This search goes through 13 crystals that contain germanium to find one with a minimum direct gap of 4.20 eV, within 0.20 eV. The minimum direct gap is calculated for one candidate at a time, using LDA in GPAW. The crystal structures had been relaxed with r2SCAN+D3(BJ) before these calculations. Here are the candidates with their known mean atomic mass:

```
candidate  structure  mean atomic mass (u)
GeS2            Ibam                 45.58
MgGeO3          Pnma                 28.99
GeSe2           Ibam                 76.86
GeSnSe2S2         Pm                 68.90
CdGeBr6           R3                 83.06
MgGeO3           R-3                 28.99
MgGeO3          P4mm                 28.99
GeF4            C2/c                 29.72
GeAs            C2/m                 73.78
Ge3As2P         C2/m                 66.45
Si3GeO8        I-42m                 23.74
AlGeTe3        P-31m                 96.48
GeSn2Se6        C2/m                 87.10
```

For crystals that contain germanium, earlier results suggest that the mean atomic mass and the minimum direct gap tend to move in opposite directions: a higher mean atomic mass mostly means a smaller minimum direct gap. That guides which candidate to try.

The first candidate, AlGeTe3, gives 1.01 eV. Since that falls short, we go for a lower mean atomic mass. GeS2, with a mean atomic mass of 45.58 u, gives 1.82 eV. That is too low. The next candidate, Si3GeO8, has a lower mean atomic mass (23.74 u) and gives 4.20 eV. This crystal meets the target of 4.20 eV within the tolerance, and the search ends.